**Screening of crystals that contain tellurium for a target band gap**

Which of 13 crystals that contain tellurium has a band gap of 0.444 eV, within 0.050 eV? Candidates were calculated one at a time using PBE in the unnamed plane-wave code. The table below records the formation energy of each candidate, as obtained in earlier calculations.

```json
[
  {"candidate": "Cd4Pb2TeS5", "structure": "P3m1", "formation energy (eV/atom)": -0.4986},
  {"candidate": "HgPb2TeSe2", "structure": "Immm", "formation energy (eV/atom)": -0.3233},
  {"candidate": "Cd8TeSe4S3", "structure": "R3m", "formation energy (eV/atom)": -0.6001},
  {"candidate": "Ca2YInTe5", "structure": "P2_1", "formation energy (eV/atom)": -1.1492},
  {"candidate": "CdHg5Te6", "structure": "Pm", "formation energy (eV/atom)": -0.2143},
  {"candidate": "ZnSnPb4Te6", "structure": "P-3m1", "formation energy (eV/atom)": -0.3282},
  {"candidate": "Ni2TeSe", "structure": "P-6m2", "formation energy (eV/atom)": -0.1831},
  {"candidate": "In2GeTe2S2", "structure": "Imm2", "formation energy (eV/atom)": -0.2068},
  {"candidate": "MgZnTe2", "structure": "R3m", "formation energy (eV/atom)": -0.6547},
  {"candidate": "ZnBe3Te2S2", "structure": "R3m", "formation energy (eV/atom)": -0.5809},
  {"candidate": "Mg2Cd2TeSe3", "structure": "P3m1", "formation energy (eV/atom)": -0.8485},
  {"candidate": "ScSbTeS2", "structure": "Imm2", "formation energy (eV/atom)": -0.6992},
  {"candidate": "NiCu2Te3", "structure": "P-6m2", "formation energy (eV/atom)": 0.0202}
]
```

For crystals that contain tellurium, earlier results indicated that the band gap was mostly smaller where the formation energy was higher. The search made use of this.

The search started with ScSbTeS2, which gave 0.571 eV.

To bring the value down, a higher formation energy was needed. Cd8TeSe4S3, at −0.6001 eV/atom, was calculated and returned 0.421 eV.

This crystal matched the requirement, and the search ended after two runs.